It is to be determined which of 9 crystals that contain chlorine reaches a minimum direct gap of 2.83 eV, with a tolerance of 0.10 eV. The calculations are run one candidate at a time in FLEUR, with LDA. Prior to these calculations, the structures were relaxed with r2SCAN+D3(BJ).

Known values of mean atomic mass for all candidates are given in the following table.

| candidate | structure | mean atomic mass (u) |
|---|---|---|
| AuCl3 | P2_1/c | 75.8 |
| ZrNCl | R-3m | 46.9 |
| Cs2CaH2Cl2 | P4/mmm | 54.1 |
| Rb2CaH2Cl2 | P4/mmm | 40.6 |
| BiClO | P4/nmm | 86.8 |
| Mg3ICl5 | P31m | 41.9 |
| CaMg2Cl6 | C2/m | 33.5 |
| Bi2S2ICl | Pmn2_1 | 107.4 |
| AgBiPCl | R3m | 95.8 |

The candidates were chosen with the help of a trend seen in earlier results for crystals that contain chlorine: where the mean atomic mass is higher, the minimum direct gap is mostly smaller.

The search is started with CaMg2Cl6. Its minimum direct gap is found to be 4.76 eV. Too high a value is found, so the search moves to a higher mean atomic mass. For BiClO, with 86.8 u, 2.84 eV is obtained. The target of 2.83 eV is met within the tolerance, so this crystal is the one that was looked for.